Identifying which of the crystals of two elements meets a set band gap

Calculations with revPBE+D3(BJ) in SIESTA were run on one candidate at a time to find which of 9 crystals of two elements had a band gap of 0.84 eV, within 0.10 eV.

The following values of mean nearest-neighbour distance, one per candidate, came from earlier calculations.

<table>
<tr><th>candidate</th><th>structure</th><th>mean nearest-neighbour distance (Å)</th></tr>
<tr><td>CdSe</td><td>zinc blende</td><td>2.6564</td></tr>
<tr><td>ZnS</td><td>wurtzite</td><td>2.3386</td></tr>
<tr><td>InP</td><td>zinc blende</td><td>2.5525</td></tr>
<tr><td>InAs</td><td>zinc blende</td><td>2.6493</td></tr>
<tr><td>CdS</td><td>zinc blende</td><td>2.5379</td></tr>
<tr><td>InSb</td><td>zinc blende</td><td>2.8323</td></tr>
<tr><td>Cs2O</td><td>R-3m</td><td>2.8569</td></tr>
<tr><td>BeO</td><td>wurtzite</td><td>1.6473</td></tr>
<tr><td>AlAs</td><td>zinc blende</td><td>2.4529</td></tr>
</table>

For crystals of two elements, earlier results indicated that band gap mostly fell as mean nearest-neighbour distance rose, with a larger mean nearest-neighbour distance giving a smaller band gap. Candidates were chosen accordingly.

The first calculation, for InSb, gave 0.00 eV. Being too low, the value called for a crystal with a smaller mean nearest-neighbour distance. CdSe, at 2.6564 Å, was chosen and gave 0.83 eV. The tolerance was met with this crystal, and the search ended.